The search covers 14 crystals of space group R-3, with an electronic permittivity of 6.939, within 0.200, as the aim. One candidate at a time is calculated with PBE in VASP. Earlier calculations supply the band gap of the candidates, which the table below collects.

| candidate | band gap (eV) |
|---|---|
| Y2AlGaO6 | 4.70 |
| Li8PbO6 | 2.34 |
| La2MgTiO6 | 3.20 |
| ZnSiCl6 | 2.21 |
| CaSnF6 | 5.39 |
| ZnCdC2O6 | 3.06 |
| BaSnF6 | 5.53 |
| Li2NbBiO6 | 1.28 |
| ZnGeCl6 | 1.43 |
| Al2O3 | 5.65 |
| CdPtF6 | 2.04 |
| Cs2SnH6O6 | 3.51 |
| ZnSnCl6 | 1.73 |
| TiZnO3 | 3.02 |

Earlier results for crystals of space group R-3 show that those with a larger band gap mostly have a lower electronic permittivity. The choice of candidate follows this rule.

Starting with CaSnF6, the result is 1.934. Since the result is too low, ZnGeCl6 is taken next, with its smaller band gap of 1.43 eV. It gives 4.737. The result is too low, which points to a smaller band gap. The next candidate is therefore Li2NbBiO6, with a band gap of 1.28 eV, and it gives 6.966. This is the crystal in question, and no further candidates need be examined.